**Mean nearest-neighbour distance among crystals of space group P4/mmm**

Out of 11 crystals of space group P4/mmm, which one has a mean nearest-neighbour distance of 2.6409 Å (within 0.0200 Å)? To find out, we calculated the mean nearest-neighbour distance for the candidates one after the other, using MS2 in VASP.

For every candidate the mean atomic mass is already known, and we list it here.

```
candidate  mean atomic mass (u)
ZnNi                      62.04
SnPbF4                    66.98
SrCaHf2O6                 58.07
BaSrHf2O6                 67.79
HfTaCN                    96.36
TaMo2                    124.28
Co2AgIr                  104.49
ZnPt                     130.23
TiNbCN                    41.70
HfNbCN                    74.35
HfVCN                     63.86
```

For crystals of space group P4/mmm, a higher mean atomic mass usually goes along with a larger mean nearest-neighbour distance, based on earlier results. This helped us choose the next candidate.

We started with TaMo2, which gives 2.7462 Å.

This is too high, so next we tried a crystal with a lower mean atomic mass: Co2AgIr, whose mean atomic mass is 104.49 u. It gives 2.6482 Å.

Since this is within the tolerance of the target, we can stop here.